Which of 14 titanium vacancies in crystals that contain silicon has a defect formation energy of 2.165 eV, within 0.200 eV? The defect formation energy is calculated with PBEsol in VASP, one candidate at a time.

From earlier calculations, the candidates have the following values of outward shift of the neighbours.

```json
[
  {"candidate": "TiPdSi2", "crystal structure": "Pmn2_1", "defect": "Ti vacancy, cell of 31 atoms", "mean outward shift of neighbours (Å)": -0.071},
  {"candidate": "Ti2Si3C5", "crystal structure": "R3m", "defect": "Ti vacancy (site 1 of 2), cell of 39 atoms", "mean outward shift of neighbours (Å)": 0.080},
  {"candidate": "ZrTi3Si3Ge", "crystal structure": "Pm", "defect": "Ti vacancy (site 1 of 3), cell of 31 atoms", "mean outward shift of neighbours (Å)": -0.067},
  {"candidate": "TiSi2O6", "crystal structure": "C222", "defect": "Ti vacancy, cell of 35 atoms", "mean outward shift of neighbours (Å)": -0.110},
  {"candidate": "TiIrSi2", "crystal structure": "Pmc2_1", "defect": "Ti vacancy, cell of 31 atoms", "mean outward shift of neighbours (Å)": -0.112},
  {"candidate": "HfTi3Si4", "crystal structure": "Pm", "defect": "Ti vacancy (site 3 of 3), cell of 31 atoms", "mean outward shift of neighbours (Å)": -0.079},
  {"candidate": "HfTiSi3Ge", "crystal structure": "Cm", "defect": "Ti vacancy (site 2 of 2), cell of 23 atoms", "mean outward shift of neighbours (Å)": -0.076},
  {"candidate": "HfTiSi4", "crystal structure": "Amm2", "defect": "Ti vacancy, cell of 29 atoms", "mean outward shift of neighbours (Å)": -0.092},
  {"candidate": "Hf3Ti4TaSi8", "crystal structure": "Pm", "defect": "Ti vacancy (site 3 of 4), cell of 31 atoms", "mean outward shift of neighbours (Å)": -0.042},
  {"candidate": "TiNbSi4", "crystal structure": "Amm2", "defect": "Ti vacancy, cell of 29 atoms", "mean outward shift of neighbours (Å)": -0.105},
  {"candidate": "TiTaSi4", "crystal structure": "F222", "defect": "Ti vacancy, cell of 35 atoms", "mean outward shift of neighbours (Å)": -0.027},
  {"candidate": "ZrHfTi2Si8", "crystal structure": "Pm", "defect": "Ti vacancy (site 2 of 2), cell of 23 atoms", "mean outward shift of neighbours (Å)": -0.079},
  {"candidate": "HfTi3Be4Si4", "crystal structure": "P2/m", "defect": "Ti vacancy (site 3 of 3), cell of 23 atoms", "mean outward shift of neighbours (Å)": -0.046},
  {"candidate": "Ti4Pt4SiGe3", "crystal structure": "Amm2", "defect": "Ti vacancy (site 1 of 3), cell of 23 atoms", "mean outward shift of neighbours (Å)": -0.017}
]
```

Previous calculations on titanium vacancies in crystals that contain silicon show a tendency for the defect formation energy to be higher when the outward shift of the neighbours is larger, and this informs the selection.

The first candidate is the Ti vacancy in Hf3Ti4TaSi8, whose defect formation energy comes out as 3.385 eV. Since the result is too high, the Ti vacancy in ZrTi3Si3Ge is chosen next for its smaller outward shift of the neighbours of -0.067 Å. The result is 3.332 eV. As the value is above the target, the Ti vacancy in HfTi3Si4 is tried next, having a smaller outward shift of the neighbours (-0.079 Å). It yields 3.473 eV. The result for the Ti vacancy in HfTi3Si4 does not follow the rule of thumb and lies further from the target. Factors other than the outward shift of the neighbours must matter, so the search is continued. Since the result is too high, the Ti vacancy in HfTiSi4 is chosen next for its smaller outward shift of the neighbours of -0.092 Å. The result is 2.843 eV. A linear estimate places the target at an outward shift of the neighbours of about -0.106 Å. Among the remaining candidates, the Ti vacancy in TiNbSi4 is nearest with -0.105 Å, and its result is 2.144 eV. This matches the target of 2.165 eV within the tolerance, so the search is complete.